A wanted minimum direct gap among crystals of space group R3: search notes

Question: which of the 15 crystals of space group R3 has a minimum direct gap of 6.794 eV, within 0.200 eV? I calculate the minimum direct gap with HSEsol in VASP 6.6.1, one candidate at a time. The geometries come from an earlier relaxation with PBE.

I already have the mean atomic mass for each of them:

| candidate | mean atomic mass (u) |
|---|---|
| LuTaPb2O6 | 87 |
| LaTaPb2O6 | 83 |
| Li2WSnO6 | 41 |
| Li2ZrWO6 | 38 |
| AlIn5N6 | 57 |
| NaH6SO6F | 12 |
| LaScAlBiO6 | 52 |
| NaH6SeO6F | 15 |
| ScBi3O6 | 77 |
| Sc5AlN6 | 28 |
| NaTeH6O6F | 18 |
| AlBi3O6 | 75 |
| AlB5N6 | 14 |
| ScAl2GaO6 | 26 |
| Li2GeTeO6 | 31 |

I go by a trend from earlier results for crystals of space group R3: the ones with a higher mean atomic mass mostly have a smaller minimum direct gap.

1. I start with Li2WSnO6: 4.142 eV.
2. Since the value is too low, I pick NaH6SO6F, whose mean atomic mass is lower at 12 u. Result: 6.791 eV.

It matches 6.794 eV within the tolerance, so this is the crystal I wanted.